This study searches for the share of Ge replaced by Si that brings the density of states near the Fermi level of MgCo6Ge6 (P6/mmm) to 0.486 states/eV per atom, to within 0.004 states/eV per atom, using PBEsol calculations in the unnamed plane-wave code. Runs can be performed at 0, 33.3, 66.7, 83.3 and 100 %, and at no settings in between.

We start at 0 %, where the calculation yields 0.561 states/eV per atom. The opening run sat at one end of the available settings, and the value it produced was too high. The remaining candidates all lie on one side, so 66.7 % comes next. Its result is 0.495 states/eV per atom.

From the last two runs, a linear estimate puts the target at about 76 %. The closest setting available is 83.3 %, and there the result is 0.485 states/eV per atom. The result lies within the tolerance, and the search is complete after three runs.

The runs discussed above are summarized below, listed in the sequence in which they were made.

| share replaced (%) | DOS within 0.4 eV of the Fermi level (states/eV per atom) |
|---|---|
| 0 | 0.561 |
| 66.7 | 0.495 |
| 83.3 | 0.485 |